### Finding a wanted maximum zone-centre phonon frequency without LO shift among crystals of four elements

Using MACE with MACE-MPA-0, we go through 13 crystals of four elements, one at a time, to find a maximum zone-centre phonon frequency without LO shift of 810.7 cm⁻¹ within 20.0 cm⁻¹. Here is the mean nearest-neighbour distance of each candidate, as found in earlier calculations.

```
candidate	structure	mean nearest-neighbour distance (Å)
GaInB2N4	Pm	1.63
ZrNbSnO6	P3m1	2.16
Sr2ScTaO6	Pmm2	2.13
Ca2TaInO6	P4/mmm	2.14
MgIn2SnO6	P-6m2	2.07
TiAl2Ni2W	Imm2	2.51
Ca2ScTaO6	I4/m	2.10
ZrHfMoN3	Imm2	2.04
Zr2InAgO6	I-42m	2.19
Mg6Zn2BN	P4/mmm	2.33
Fe2Ni2PdPt3	Pmmm	2.66
Rb2LiLuCl6	R-3m	2.77
Al5NiCu2Ag2	Cm	2.48
```

For crystals of four elements, earlier results suggest a simple guide: a larger mean nearest-neighbour distance usually comes with a lower maximum zone-centre phonon frequency without LO shift.

1. We start with TiAl2Ni2W, whose maximum zone-centre phonon frequency without LO shift comes out as 504.8 cm⁻¹.
2. Since the result is below the target, we pick a crystal with a smaller mean nearest-neighbour distance, namely Ca2ScTaO6 (2.10 Å). It gives 821.3 cm⁻¹.

That is a hit: Ca2ScTaO6 gives 821.3 cm⁻¹, close enough to 810.7 cm⁻¹, found after two runs.